Finding the pressure that gives TaRu2W (Pmmm) a target density

At which pressure does the density of TaRu2W (Pmmm) reach 16.643 g/cm³, within 0.050 g/cm³? We answer this with PBEsol calculations in VASP. We can only run the calculation at the following settings: 0, 5, 10, 15 and 20 GPa.

We begin with 0 GPa, which gives 15.645 g/cm³. The current value is too low, and since pressure raises the density, we choose 5 GPa for the next run. It yields 15.901 g/cm³. The linear estimate from the two latest results is about 19.5 GPa. The closest setting to that is 20 GPa, which gives 16.611 g/cm³. That is within the tolerance, and the search ends here.